For YSc2N3 (C2/m), we search for the strain along [010] under uniaxial stress that gives a density of 5.142 g/cm³, with a tolerance of 0.005 g/cm³. The calculations use LDA in VASP. Runs can only be done at the following settings: -1.5, -0.75, 0, +0.75 and +1.5 %.

The first setting is 0 %, which gives 5.117 g/cm³. We know that stretching a crystal usually lowers its density. With the current value too low, that points towards -1.5 %, and the run there gives 5.163 g/cm³.

Drawing a straight line through the last two results, the target lies near -0.82 %. The nearest available setting, -0.75 %, gives 5.140 g/cm³. This value is close enough to the target, and we stop after three runs.